### The band gap of La2MgZrO6 (P2_1/c) as a function of strain along [100] under uniaxial stress: search for the target value

For La2MgZrO6 (P2_1/c), the strain along [100] under uniaxial stress giving a band gap of 4.21 eV within 0.01 eV is located with PBEsol calculations in Quantum ESPRESSO. The settings available for runs are limited to -0.75, 0, +0.75 and +1.5 %.

A first run is made at −0.75 %, giving 4.29 eV.
The opening run at the outermost setting gave too high a value. The search was accordingly continued on the only side left, with 0 %, for which 4.27 eV was obtained.
Not far enough yet. The next run is made further on, at +0.75 %, and gives 4.24 eV.
A linear estimate from the last two runs puts the target near +1.50 %. At +1.5 %, the closest setting available, 4.21 eV is obtained.
With this, 4.21 eV is matched within the tolerance after four runs, and the search is closed.